### Screening crystals that contain cobalt for a chosen Young's modulus

The aim is to find, among 17 crystals that contain cobalt, a crystal whose Young's modulus is 41.9 GPa to within 10.0 GPa. Each candidate is calculated in turn with MACE-MPA-0 using MACE.

The candidates and their volumes per atom, as obtained in earlier calculations, are as follows:

\begin{tabular}{lrr}
\hline
candidate & structure & volume per atom (Å³) \\
\hline
FeCo2Ni5 & Pm & 11.073 \\
Co3Ni3Pt2 & C2/m & 12.392 \\
Ti2Co3Pt3 & R-3m & 13.727 \\
CoPt & Imm2 & 13.552 \\
ZnCoCu4Pb2Se8 & Amm2 & 24.267 \\
La7Co3 & P6\_3mc & 27.835 \\
MnCoIrSi & F-43m & 12.496 \\
Mn2CoNi2 & I4mm & 10.953 \\
Fe7Co3NiPd3 & P4mm & 12.717 \\
Nb2Co7 & C2/m & 12.265 \\
MgCo2O4 & Pmmn & 10.033 \\
CoNiMoSi6 & I4mm & 13.843 \\
CoCu3 & Cu3Au type & 11.716 \\
Co6NiPt & Pmm2 & 11.640 \\
Li4In2CoCu & R3m & 15.566 \\
InCo4AuSe8 & F-43m & 20.086 \\
Fe3CoB4 & Pmn2\_1 & 7.747 \\
\hline
\end{tabular}

For crystals that contain cobalt, earlier results show that the Young's modulus is mostly lower where the volume per atom is larger, so the search follows that trend. The first candidate is FeCo2Ni5, and its Young's modulus comes out at 253.5 GPa. As the result lies above the target, the search continues with InCo4AuSe8, where the volume per atom is larger at 20.086 Å³, and obtains 72.3 GPa. Being too high, this calls for a candidate with a volume per atom that is larger. ZnCoCu4Pb2Se8, at 24.267 Å³, gives 32.3 GPa. Since this meets the target value 41.9 GPa, the search is finished.